We want a volume per atom of 5.60 Å³ for C (diamond), within 0.01 Å³. The setting to change is the strain along [001] under uniaxial stress. All runs are PBEsol calculations in GPAW. The choice is limited to -0.8, 0, +0.8 and +1.6 %. A run at a setting in between is not possible.

The first setting is +1.6 %. It gives 5.67 Å³.
So far the result is too high. Because stretching a crystal usually gives it more volume, the next setting is +0.8 %. It gives 5.63 Å³.
The linear estimate from the last two runs is about +0.20 %. The closest setting we can use is 0 %. There the result is 5.60 Å³.
That is within the tolerance, so the search stops here.